For AlGaAsN (P3m1), which biaxial strain in the (0001) plane gives a density of 4.67 g/cm³? A result within 0.01 g/cm³ counts. We find out with PBEsol in VASP 6.6.1. Pick from -2.4, -1.6, -0.8 and 0 %. Those are the only settings we can run.

First run: at -1.6 %, we get 4.79 g/cm³. With the value too high, we look to what we know: stretching a crystal usually lowers its density. This points to 0 %, which gives 4.67 g/cm³. This is close enough to the target of 4.67 g/cm³, and we stop after two runs.